## Searching crystals that contain rhenium for a given mean nearest-neighbour distance

I wanted one of 11 crystals that contain rhenium with a mean nearest-neighbour distance of 2.48 Å, within 0.01 Å. The candidates were calculated one by one with PBE+D3(BJ) in VASP. These are the candidates, along with their mean atomic mass, which is already known:

```
candidate          mean atomic mass (u)
TaReSeS3 (P3m1)                    90.4
Re4Se5S3 (P3m1)                   103.0
NbReMo2S8 (P-6m2)                  60.6
Ta2Re2Se3S5 (Pm)                   94.3
Re2Sn2SeS7 (Pm)                    76.1
ReMo2S6 (Cm)                       63.4
Re2Se3S (P3m1)                    106.9
Ti2ReMoS8 (Pmm2)                   52.9
Re2TeSe3 (P3m1)                   122.8
ReMoP2Cl2 (Cm)                     69.2
ReMo2SnS8 (P-6m2)                  62.8
```

Looking at earlier results for crystals that contain rhenium, those with a higher mean atomic mass tend to have a larger mean nearest-neighbour distance. I used that to pick candidates.

First up: ReMo2SnS8, with a mean nearest-neighbour distance of 2.44 Å.

Too low means going to a higher mean atomic mass. For Re2Sn2SeS7 (mean atomic mass 76.1 u) the result is 2.39 Å.

Re2Sn2SeS7 went in the opposite direction to what the mean atomic mass suggested, so the mean atomic mass is only a rough guide. Since the result is below the target, I picked a crystal with a higher mean atomic mass, Re2TeSe3 with 122.8 u, and got 2.55 Å.

From the last two results, a linear estimate gives a mean atomic mass of about 102.4 u. Of the remaining crystals, Re4Se5S3 is nearest with 103.0 u. Its result is 2.46 Å.

A straight line through the last two results puts the target at a mean atomic mass of about 107.4 u. Of the candidates left, Re2Se3S is closest (106.9 u), and it gives 2.48 Å.

This one meets the target of 2.48 Å, so the search ends here after five runs.